This search covers 11 crystals of three elements. It looks for a volume per atom of 14.8 Å³, within 0.7 Å³. Each run is a PBE calculation in VASP 6.6.1 for a single candidate. The mean atomic mass is available for all candidates. The table shows it.

```
candidate	structure	mean atomic mass (u)
DyMn6In6	Immm	91
Zr2Co21B6	Fm-3m	51
PrGa8Fe4	I4/mmm	71
Ni6Sn2C	P-62m	67
Nb2MoN3	Immm	54
InCuAg2	P3m1	99
AlGa2As3	I-4m2	65
La2CdS4	spinel	74
CaPbTe2	P4/mmm	126
Er2Ga8Co	P4/mmm	86
SrNi6B4	P-3m1	44
```

Earlier results for crystals of three elements show a trend. Those with a higher mean atomic mass mostly have a larger volume per atom. This guides the choice of candidates.

Run 1: La2CdS4. Result: 29.2 Å³. The value lies above the target. So the next candidate should have a lower mean atomic mass. SrNi6B4 is chosen, at 44 u. Its result is 12.2 Å³. A straight line through the last two results puts the target at a mean atomic mass of about 49 u. Among those left, Zr2Co21B6 comes nearest, at 51 u. It gives 10.2 Å³. The result for Zr2Co21B6 moved away from the target. This goes against the rule of thumb. The mean atomic mass is not all that counts. Since the value is too low, Ni6Sn2C follows. Its mean atomic mass of 67 u is higher. The calculation gives 12.6 Å³. Too low. The next pick is PrGa8Fe4, whose mean atomic mass is higher, at 71 u. It gives 15.2 Å³. Its value meets the target of 14.8 Å³ within the tolerance. The search stops with this crystal.